**Search over biaxial strain in the (001) plane for a target mean nearest-neighbour distance in ThGe2 (I4_1/amd)**

The objective was a mean nearest-neighbour distance of 2.6909 Å (tolerance 0.0010 Å) for ThGe2 (I4_1/amd), adjusted through the biaxial strain in the (001) plane. Runs were done in the unnamed code with PBEsol. Runs were possible only at -2.25, -1.5, -0.75 and 0 %.

A first calculation at 0 % returned 2.7101 Å. The last result was too high. The next setting, −0.75 %, was chosen on the side indicated by the fact that stretching a crystal usually moves its atoms apart. It gave 2.7010 Å. A straight line through the last two runs reached the target at about −1.58 %. The nearest available setting was −1.5 %, which gave 2.6911 Å. The result met the target of 2.6909 Å within the tolerance, so no further runs were made.